## CdO (rock salt): setting the Debye temperature with the share of Cd replaced by Mg

At what share of Cd replaced by Mg does the Debye temperature of CdO (rock salt) come to 601 K, within 30 K? Calculations with r2SCAN in VASP answer this. The available settings are limited to 0, 25, 50, 75 and 100 %.

Starting at 0 %, the result is 361 K.

The value from the first run, made at one end of the range of settings, is too low. The remaining candidates all lie on one side of it. Taking 50 % next, we get 520 K.

The last two runs, joined by a straight line, put the target at roughly 75 %. At 75 %, the closest setting to that, the result is 672 K.

Here the search finds no suitable setting. Neighbours 50 % and 75 % give results on either side of 601 K, and both are outside the tolerance. The best we can do is 75 %, at 672 K. Interpolating in a straight line between the two results, the target would be reached at about 63 %.